## Screening of crystals of space group I-4m2 that contain phosphorus for a target bulk modulus

Which of 9 crystals of space group I-4m2 that contain phosphorus has a bulk modulus of 59.5 GPa, within 2.0 GPa? The bulk modulus is calculated with PET-OMat-S in UPET 0.3.1, one candidate at a time. The table gives the formation energy of the candidates, known from earlier calculations.

```
candidate  formation energy (eV/atom)
GaB2PN2                       −0.3177
CsFeMoP2                      −0.3954
In3SbP2                       −0.1526
AlGa2As2P                     −0.4031
In5As2P3                      −0.2268
Al2TlP3                       −0.3275
AlGa2Sb2P                     −0.1779
Al2InP2N                      −0.4784
In3Sb2P                       −0.1153
```

Among crystals of space group I-4m2 that contain phosphorus, a higher formation energy has mostly gone with a lower bulk modulus in earlier results, and the search uses this as a guide.

1. First comes CsFeMoP2. Its bulk modulus is 36.3 GPa.
2. Since the value lies below the target, Al2InP2N is chosen next for its lower formation energy of −0.4784 eV/atom. It yields 91.6 GPa.
3. A straight line through the last two results puts the target at a formation energy of about −0.4302 eV/atom. Of the crystals left, AlGa2As2P comes nearest (−0.4031 eV/atom) and gives 66.4 GPa.

No untried candidate has a formation energy between −0.4031 eV/atom and −0.3954 eV/atom, the range in which the results and the search rule place the wanted crystal. The search therefore stops without a find. Of the crystals computed, AlGa2As2P came closest, at 66.4 GPa.